### Which biaxial strain in the (110) plane gives Zn4Si3GeN8 (P-4) the band gap we want?

Using r2SCAN in GPAW 26.7.0, I look for the biaxial strain in the (110) plane at which the band gap of Zn4Si3GeN8 (P-4) equals 3.337 eV, within 0.010 eV. You can choose among -0.8, 0, +0.8 and +1.6 %, since these are the settings at which runs can be done.

Starting at 0 %, I obtain 3.421 eV. I am above the target and do not yet know in which direction to go. At +0.8 % I get 3.332 eV. The target is met at +0.8 % with 3.332 eV, and I stop after two runs. If I interpolate between the runs, I expect exactly 3.337 eV at about +0.755 %.